**Screening films with (100) faces by electron affinity**

The runs below search 15 films with (100) faces for one with an electron affinity of 4.42 eV, within 0.07 eV. Candidates are taken in turn, and each is calculated with PBEsol in CP2K 2026.2. The geometries come from an earlier relaxation with PBE and were kept as they were for the present calculations. Values of the band gap for all candidates, taken from earlier calculations, appear in the following table.

| candidate | crystal structure | film | band gap (eV) |
|---|---|---|---|
| Cs2Se3(100) | Cmc2_1 | 8.1 Å | 1.05 |
| Sc2GeTe4(100) | I-4m2 | 5.9 Å | 0.75 |
| ZrO2(100) | Pca2_1 | 8.0 Å | 3.63 |
| MgF2(100) | – | 9 Å, F at the surface | 6.28 |
| TiBrCl(100) | P4/nmm | 6.9 Å | 0.51 |
| Al2O3(100) | C2/m | 5.8 Å | 4.06 |
| MgNiF4(100) | Cmmm | 9.9 Å | 0.34 |
| Mg2ClF3(100) | – | 9 Å, Cl at the surface | 3.17 |
| TeSe(100) | C2 | 22.0 Å | 0.59 |
| Na3PSe4(100) | P-42_1c | 11.1 Å | 1.41 |
| Mg2HF3(100) | – | 9 Å, H at the surface | 4.23 |
| AlGa2Sb2As(100) | Imm2 | 4.3 Å | 0.77 |
| MgCu2O3(100) | Pmmn | 8.1 Å | 0.15 |
| Si4GeSn(100) | Imm2 | 8.1 Å, H-capped | 0.85 |
| ScAlO3(100) | C2/m | 10.6 Å | 2.83 |

In earlier results for films with (100) faces, a smaller electron affinity mostly appears together with a larger band gap, and the search used this relation to decide which candidates to calculate.

Calculating Si4GeSn(100) first yields an electron affinity of 3.59 eV. Since the value lies below the target, the search moves to a smaller band gap and takes MgNiF4(100) (0.34 eV), which yields 6.91 eV. A straight line through the last two results puts the target at a band gap of about 0.72 eV. Of the candidates left, Sc2GeTe4(100) comes closest, with 0.75 eV, and gives 4.37 eV. This crystal is the one that was looked for, and the search stopped here.